How the density of LiZnP (half-Heusler) responds to share of P replaced by As

At which share of P replaced by As does LiZnP (half-Heusler) have a density of 5.012 g/cm³, to within 0.060 g/cm³? We address this with LDA calculations in Quantum ESPRESSO. Only the settings 0, 25, 50, 75 and 100 % were available for the runs.

We begin at 75 %. The result is 4.761 g/cm³. The value is too low. A single run cannot show the trend, so we also run at 25 %. That gives 4.214 g/cm³. Fitting a straight line to the last two runs points to about 98 %. We take 100 % as the nearest option. The result is 5.024 g/cm³. The result is within the tolerance. No further runs are needed.